Finding a crystal with a target density among crystals of space group R3

We look for a density of 14.397 g/cm³, within 0.300 g/cm³, among 14 crystals of space group R3, calculating one candidate at a time with PET-OMat-S in UPET. We already have the mean atomic mass for all of them, as listed below.

| candidate | mean atomic mass (u) |
|---|---|
| Si6GeC | 32 |
| Mg2ZrTiS6 | 38 |
| Si3C | 24 |
| MgTiBi2S6 | 68 |
| MgCdGePbO6 | 51 |
| Na2BiSbO6 | 47 |
| ZrHfMo4N6 | 61 |
| CrFe3Si4 | 41 |
| YSc3O6 | 32 |
| Ru4Si3Ge | 70 |
| Fe3PdPt3 | 123 |
| Co3MoSi3Ge | 54 |
| Li2ZrMoO6 | 30 |
| Mg2GeSnO6 | 34 |

In earlier results for crystals of space group R3, the density mostly rises with the mean atomic mass, so a higher mean atomic mass points to a higher density. This guides our choice.

1. We start with ZrHfMo4N6. Its density comes out as 9.485 g/cm³.
2. Too low. We pick a crystal with a higher mean atomic mass, Fe3PdPt3 (123 u), and get 14.269 g/cm³.

So this is the crystal we wanted, found after two runs.